This section looks for the strain along [010] under uniaxial stress that brings the uniaxial stress of Si4Ge3C (Amm2) to -2.57 GPa within 0.30 GPa. Each run is a PBE+D3(BJ) calculation in CP2K. The settings we are able to run are -1.6, -0.8, +0.8 and +1.6 %, and no others.

We start at +1.6 % and get 2.56 GPa. The result so far is too high. Since more stretching needs more tensile stress, the next run uses -0.8 %, which gives -1.35 GPa. Drawing a straight line through the last two results, the target lies near -1.55 %. The nearest available setting, -1.6 %, gives -2.77 GPa. The result lies within the tolerance, which completes the search.

For reference, here are all of the runs in the order they were carried out.

| strain (%) | uniaxial stress (GPa) |
|---|---|
| 1.6 | 2.56 |
| -0.8 | -1.35 |
| -1.6 | -2.77 |